Finding a crystal with a given maximum atomic spin moment among films that contain nickel

We search 10 films that contain nickel for a crystal whose maximum atomic spin moment is 1.0 μB to within 0.1 μB. Each candidate is calculated separately with vdW-DF-cx, using SIESTA 5.4.2. The structures were not relaxed with the method used for these calculations. They come from an earlier relaxation with PBEsol. The density of states near the Fermi level of each candidate is known from earlier calculations and is listed in the table below.

```
candidate	crystal structure	film	DOS within 0.2 eV of the Fermi level (states/eV per atom)
NiCu(001)	C2/m	17.0 Å	1.23
CoNiRu(11-20)	P3m1	3.8 Å	1.65
FeNi(100)	P4/nmm	6.1 Å	1.13
Fe3Co2Ni5(110)	–	9 Å, Co at the surface	1.03
Fe5CoNi2(010)	Cmm2	9.6 Å	1.09
FeNiB(010)	Ima2	7.5 Å	0.80
NiPd3(001)	C2/c	4.4 Å	1.69
NiPt(11-20)	WC type	9.4 Å	1.65
Ni2Pt(001)	P2/m	6.3 Å	1.73
Fe3Ni5Cu2(110)	–	9 Å, Cu at the surface	0.76
```

The choice is guided by earlier results for films that contain nickel, in which a higher density of states near the Fermi level mostly goes with a smaller maximum atomic spin moment.

The first candidate is CoNiRu(11-20), and its maximum atomic spin moment comes out as 1.7 μB. Because the last result is too high, the next choice is Ni2Pt(001), a crystal with a higher density of states near the Fermi level (1.73 states/eV per atom). It gives 0.8 μB. A linear estimate from the last two results places the target near a density of states near the Fermi level of 1.71 states/eV per atom. The nearest remaining candidate is NiPd3(001) (1.69 states/eV per atom), which yields 1.0 μB. The result is within the tolerance, so this is the crystal we were looking for.